## Tuning the density of states near the Fermi level of CuO (P4_2/mmc) by thickness of a film with (101) faces

We look for the thickness of a film with (101) faces at which the density of states near the Fermi level of CuO (P4_2/mmc) reaches 0.714 states/eV per atom, within 0.006 states/eV per atom, using LDA in VASP. Prior to these calculations, each structure was relaxed using r2SCAN. We can run at 7.6, 10.1, 12.6 and 15.1 Å only.

A first run at 10.1 Å returns 0.620 states/eV per atom. Too low so far. To find the right direction, a second run at 12.6 Å is made, giving 0.617 states/eV per atom. The last step did not help, so the other side is tried at 7.6 Å, giving 0.711 states/eV per atom. Since this falls within the tolerance, no further run is needed.